The aim is the biaxial strain in the (0001) plane at which WS2 (R3m) has an in-plane stress of 3.681 GPa, to within 0.800 GPa. Calculations use PET-MAD-S 1.6+D3(BJ) in UPET. The available settings are -2.4, -1.2, +1.2 and +2.4 %. No other setting can be run.

Starting at -1.2 %, the result is -4.173 GPa. It is known that more stretching needs more tensile stress. Because the current value is too low, the next run used +2.4 % and obtained 7.575 GPa. Drawing a straight line through the last two results puts the target near +1.2 %. The run at +1.2 %, the nearest setting, gives 3.778 GPa. This is within the tolerance. The search is complete after three runs.

The following table gathers these runs in the order in which they were made.

```
strain (%)	in-plane stress (GPa)
-1.2	-4.173
2.4	7.575
1.2	3.778
```